Among 14 crystals of four elements, we look for one whose effective hole mass comes to 0.53 mₑ within 0.10 mₑ, calculating the effective hole mass with GLLB-SC in GPAW for one candidate after another. All structures had first been relaxed with r2SCAN, and the present calculations were carried out on these relaxed structures. The band gap of each candidate is already known from earlier calculations and is listed in the following table.

```
candidate    structure  band gap (eV)
GaInCdSe4          I-4            2.2
Cd6TeSe4S           Cm            1.1
CsPbIBr2        P4/mmm            2.6
Mg4SiGeO8         P3m1            7.3
Li2AsPS6            Cm            2.8
Zn4Te2SeS        P-42m            1.8
Cd4TeSeS2           Pm            1.1
GaInSeS         Pmn2_1            2.5
Ti2SiSnO8         Pmmm            3.3
ZrHfPb2O6          R3m            5.3
Mg2TiGeO6           R3            5.7
CaMg2AsP          P3m1            2.8
MgGeAsP     I2_12_12_1            2.3
Cs2AgSbCl6       Fm-3m            2.4
```

Previous calculations on crystals of four elements indicate that the effective hole mass is mostly larger where the band gap is larger. This relation, limited to crystals of four elements, is used to choose the next candidate. The first candidate is GaInCdSe4, whose effective hole mass comes out as 0.35 mₑ. Since the result falls short of the target, we turn to a larger band gap and take GaInSeS, with 2.5 eV, which gives 0.80 mₑ. To bring the result down, a crystal with a smaller band gap is chosen, namely MgGeAsP at 2.3 eV, and it yields 0.27 mₑ. This is too low, so a crystal with a larger band gap comes next: Cs2AgSbCl6, whose band gap is 2.4 eV. It gives 0.46 mₑ. This is the crystal that was sought, and the search ends here.